Among 8 films with (100) faces, one with an electron affinity of 3.85 eV, within 0.10 eV, is sought. Each candidate gets its own optB88-vdW calculation in CP2K.

Band gap of each candidate, from earlier calculations:

```
candidate	crystal structure	film	band gap (eV)
Sc2GeTe2Se2(100)	Imm2	8.5 Å	0.614
SrS3(100)	Aea2	16.9 Å	0.930
ZrO2(100)	P4_2/nmc	8.9 Å	2.989
TiO2(100)	I4_1/amd	5.7 Å	2.141
HfSnO4(100)	Cmmm	16.9 Å	1.140
RbAuI3(100)	C2/m	11.7 Å	0.529
HfNF(100)	Pmn2_1	5.0 Å	2.205
NaBF4(100)	Cmcm	3.4 Å	7.623
```

The choice follows earlier results for films with (100) faces: those with a larger band gap mostly have a smaller electron affinity.

A first calculation for NaBF4(100) gives 1.82 eV. To raise the result, the next crystal has a smaller band gap: ZrO2(100), at 2.989 eV. Its calculation gives 2.60 eV. That is below the target, so the next candidate should have a smaller band gap: SrS3(100), whose band gap is 0.930 eV. It gives 3.80 eV. Found after three runs: this crystal is within the tolerance of the target value.